### A target minimum direct gap among crystals of space group R3m

Among 10 crystals of space group R3m, the aim is to find one with a minimum direct gap of 2.3 eV, within 0.1 eV, calculating one candidate at a time with PBEsol+D3 in GPAW. Before these calculations, all structures were relaxed with r2SCAN.

Listed below is the mean atomic mass of each candidate, which is already known.

| candidate | mean atomic mass (u) |
|---|---|
| MgZnSe2 | 61.91 |
| ZnBeS2 | 34.63 |
| MgZnS2 | 38.45 |
| Al2SbP | 51.67 |
| ZnInPTe | 84.69 |
| ZnInAsTe | 95.68 |
| MgZnTe2 | 86.22 |
| InAlSb2 | 96.33 |
| B2SbP | 43.59 |
| GaAlAs2 | 61.64 |

Within crystals of space group R3m, earlier results show that the minimum direct gap is mostly smaller where the mean atomic mass is higher. This tendency guides the selection.

1. A first calculation for ZnInAsTe yields 0.2 eV.
2. Next comes B2SbP, chosen for its lower mean atomic mass of 43.59 u because the last result was too low, and it yields 1.6 eV.
3. The result is too low, so the next candidate should have a lower mean atomic mass: ZnBeS2, at 34.63 u, which gives 3.1 eV.
4. The last two results, joined by a straight line, point to a mean atomic mass of about 39.41 u. With 38.45 u, MgZnS2 comes closest of the remaining candidates. Its result is 2.3 eV.

The tolerance is satisfied, which identifies this crystal as the one the search was looking for.